The aim is to find the biaxial strain in the (0001) plane giving W2MoO9 (P-3m1) a mean nearest-neighbour distance of 1.9183 Å, accurate to 0.0009 Å. Each run is a PBE calculation in VASP. Any answer must be taken from the settings that can actually be run, which are 0, +1, +2 and +3 %.

The search begins with a run at 0 %, giving 1.9125 Å.

As stretching a crystal usually moves its atoms apart, and the result so far is too low, +2 % is tried next. It yields 1.9243 Å.

A straight line through the last two runs reaches the target at about +1.0 %. The nearest available setting is +1 %, which gives 1.9183 Å.

That is close enough to the target of 1.9183 Å, and the search stops after three runs.